From a set of 11 crystals that contain nickel, a crystal with a shear modulus of 57.10 GPa, within 0.90 GPa, is to be found. For this, EAM calculations in LAMMPS are carried out on one candidate after another.

For each candidate, the mean nearest-neighbour distance has already been calculated. The values are as follows.

```
candidate   structure  mean nearest-neighbour distance (Å)
Fe2Co3Ni3      Pmc2_1                                 2.50
FeCo2Ni4         R-3m                                 2.50
FeCo2Ni4Pd      P-4m2                                 2.51
CoNiPd2          P3m1                                 2.56
FeCo2Ni5           Pm                                 2.49
FeNiPt           P3m1                                 2.51
TiNi        CsCl type                                 2.64
FeNi9           P-6m2                                 2.49
Fe2CoNi          P4mm                                 2.51
Fe3Ni5Pt4        Pmmm                                 2.53
Fe2CoNi4Pd     P4/mmm                                 2.52
```

Earlier results for crystals that contain nickel show that those with a larger mean nearest-neighbour distance mostly have a lower shear modulus. This guides the choice of candidates. The first candidate is FeNi9, with a calculated shear modulus of 67.22 GPa. This is above the target, so a crystal with a larger mean nearest-neighbour distance is taken next. The choice is Fe3Ni5Pt4, whose mean nearest-neighbour distance is 2.53 Å, and it gives 54.03 GPa. A linear estimate through the last two points indicates a mean nearest-neighbour distance of about 2.52 Å for the target. The remaining candidate nearest to this is Fe2CoNi4Pd, at 2.52 Å, which gives 57.26 GPa. This crystal is therefore the one sought, and the search ends here.